Question: at what pressure does the volume per atom of PdWSeS3 (P3m1) reach 18.742 Å³, within 0.070 Å³? I answered this with rev-vdW-DF2 calculations in CP2K. The setting can only take the values 0, 1.5, 3 and 4.5 GPa.

A first run at 0 GPa yields 19.317 Å³.

The last value is too high, and pressure lowers the volume per atom. The next setting is therefore 1.5 GPa, with a result of 18.700 Å³.

That is close enough to 18.742 Å³ to be within the tolerance, so no further runs are needed.

If exactly 18.742 Å³ is wanted, interpolating the runs gives roughly 1.40 GPa.